The aim is to find the biaxial strain in the (100) plane at which Ga2SeS2 (Imm2) has a band gap of 0.413 eV to within 0.005 eV. Each run is a PBE calculation in GPAW 26.7.0. No settings other than -1.2, 0, +1.2 and +2.4 % can be run.

A first calculation at 0 % returns 0.486 eV. The value is too high, but a single point gives no direction. At -1.2 % the result is 0.514 eV. A straight line through the two latest results crosses the target at roughly +3.1 %. With +2.4 % as the nearest available setting, the run gives 0.416 eV. With the result this close to 0.413 eV, within the tolerance, no further runs are needed. The search took three runs.